## Locating a target effective hole mass among crystals that contain germanium

Calculations with LDA in GPAW, one candidate at a time, are to find which of 11 crystals that contain germanium has an effective hole mass of 0.33 mₑ within 0.05 mₑ. The geometries come from an earlier relaxation with rev-vdW-DF2.

The table below lists the band gap of every candidate, taken from earlier calculations.

| candidate | structure | band gap (eV) |
|---|---|---|
| Ge3PbSe2S2 | Imm2 | 0.3 |
| GeSnO2 | Aem2 | 1.4 |
| ZnGeO2 | C2/m | 0.8 |
| YGeSb3Te7 | P3m1 | 0.4 |
| Ge6Sn2Se7S | Cm | 0.6 |
| Zn2GePbO4 | P4mm | 1.1 |
| MgGeO2 | Cm | 1.4 |
| MgGeO2 | Pnma | 1.2 |
| GePbO2 | P4mm | 1.0 |
| InGe2BiS5 | P3m1 | 0.7 |
| Zn2Ge3Sn3O8 | P4mm | 0.8 |

Earlier results for crystals that contain germanium show that those with a larger band gap mostly have a larger effective hole mass. The choice of candidate follows this rule.

1. The calculation for YGeSb3Te7, taken first, yields 0.16 mₑ.
2. Since the result is too low, Ge6Sn2Se7S is taken next, with its larger band gap of 0.6 eV. It gives 0.34 mₑ.

This is the crystal in question, and no further candidates need be examined.